### Which of the crystals that contain lanthanum has the wanted formation energy?

The task is to find which of 10 crystals that contain lanthanum has a formation energy of -2.229 eV/atom, within 0.100 eV/atom. The formation energy is calculated one candidate at a time with r2SCAN in the unnamed plane-wave code. From earlier calculations, the mean nearest-neighbour distance of each candidate is already known:

| candidate | structure | mean nearest-neighbour distance (Å) |
|---|---|---|
| LaRh3B2 | P6/mmm | 2.383 |
| Cs3La3Si2Cl4 | Cc | 3.062 |
| La2BiClF2 | P4mm | 2.743 |
| La2YSc3O9 | P4/mmm | 2.172 |
| LaAu2Ge2 | I4/mmm | 2.718 |
| LaTiNO2 | Pmma | 2.082 |
| LaAgO2 | I4_1/amd | 2.418 |
| La3Sc | Imm2 | 3.487 |
| Cs2LiLaBr6 | Fm-3m | 3.012 |
| LaY | P3m1 | 3.616 |

The choice is guided by earlier results for crystals that contain lanthanum: in those, a larger mean nearest-neighbour distance mostly came with a higher formation energy. The first candidate is Cs3La3Si2Cl4, and its formation energy comes out at -1.447 eV/atom. Too high, so the next choice is a crystal whose mean nearest-neighbour distance is smaller. That is La2BiClF2, at 2.743 Å, and it comes out at -2.917 eV/atom. The last two results, joined by a straight line, reach the target at a mean nearest-neighbour distance near 2.892 Å. Cs2LiLaBr6 is the nearest remaining candidate, at 3.012 Å, and comes out at -2.226 eV/atom. That is close enough to -2.229 eV/atom, so the search stops with this crystal.